# Tuning the volume per atom of SrCaPI (Pmm2) through the pressure

Here the task is to find which pressure gives SrCaPI (Pmm2) a volume per atom of 37.29 Å³, within 0.30 Å³, and PBE+D3(BJ) calculations in CP2K do the work. What we have to work with is a fixed set of settings, namely 0, 1.5, 3 and 4.5 GPa.

Beginning at 0 GPa, the result is 41.44 Å³. What we have so far is too high. Physics helps here: pressure lowers the volume per atom. Following that, the next setting is 1.5 GPa, and it gives 39.12 Å³. From the last two runs, a straight line suggests about 2.7 GPa. So 3 GPa is next, being the nearest we have, and it comes out at 37.26 Å³. That is close enough, and with three runs made the search is finished.

To keep track of everything, the table below collects every run described above, in the order it was made.

| pressure (GPa) | volume per atom (Å³) |
|---|---|
| 0 | 41.44 |
| 1.5 | 39.12 |
| 3 | 37.26 |